Problem: find the strain along [100] under uniaxial stress for which the transverse strain of Mo3P (I-42m) is 0.3 %, within 0.1 %. Method: calculations with PBEsol, carried out in Quantum ESPRESSO. We are restricted to runs at -1.6, -0.8, +0.8 and +1.6 %.

Starting at -1.6 %, we obtain 0.6 %. The value so far is too high. Since a crystal that is stretched in one direction usually shrinks across it, the next setting to try is -0.8 %, which gives 0.3 %. Since this value lies within the tolerance, no further run is needed.